The task here is to pick out, from 12 crystals of four elements, one with a minimum direct gap of 0.4 eV to within 0.1 eV. The minimum direct gap is calculated one crystal after another, using optB88-vdW in SIESTA 5.4.2.

Here is the mean nearest-neighbour distance for each candidate, taken from earlier calculations.

| candidate | mean nearest-neighbour distance (Å) |
|---|---|
| SrHf2PbO6 (P4/mmm) | 2.240 |
| Al4Te2SeS (P3m1) | 2.557 |
| CsGeI2F (Pm) | 2.710 |
| Al2GaAsP2 (P3m1) | 2.419 |
| Sr2NbGaO6 (Fm-3m) | 2.156 |
| Ba2HfTiO6 (P4/mmm) | 2.196 |
| Sc4ZnCdO8 (F-43m) | 2.097 |
| MgCdHF3 (Cmcm) | 1.905 |
| K4Li2AsP (Amm2) | 2.895 |
| Ga2In2Se3S (P3m1) | 2.584 |
| Cd4TeSe2S (Pmm2) | 2.671 |
| GaBAsP (R3m) | 2.128 |

The choice leans on earlier results for crystals of four elements, where a larger mean nearest-neighbour distance has mostly meant a smaller minimum direct gap.

1. First candidate: Sc4ZnCdO8. Its minimum direct gap comes out at 3.0 eV.
2. The result is above the target, so the next candidate should have a larger mean nearest-neighbour distance. Cd4TeSe2S has 2.671 Å and comes out at 0.4 eV.

So this crystal is the one, and no further candidates need checking.